On the biaxial strain in the (001) plane required for a given band gap in SiGe5N8 (I-4)

This page records a search for the biaxial strain in the (001) plane that brings the band gap of SiGe5N8 (I-4) to 2.87 eV (tolerance 0.01 eV), using LAK as implemented in VASP 6.6.1. The geometries were taken from an earlier relaxation performed with PBEsol. The setting may take the values -0.75, 0, +0.75 and +1.5 % and no others.

The value obtained at 0 %, the starting point, is 2.97 eV. A second run at -0.75 % is needed to find the direction, since the value so far is too high. It returns 3.06 eV. According to a straight line through the last two values, the target should be met at roughly +0.83 %. The run at +0.75 %, the nearest setting available, gives 2.88 eV. The result is within the tolerance, so no further runs are needed. The search required three runs in total.

The following table gives all runs described above, in the order in which they were made.

| strain (%) | band gap (eV) |
|---|---|
| 0 | 2.97 |
| -0.75 | 3.06 |
| 0.75 | 2.88 |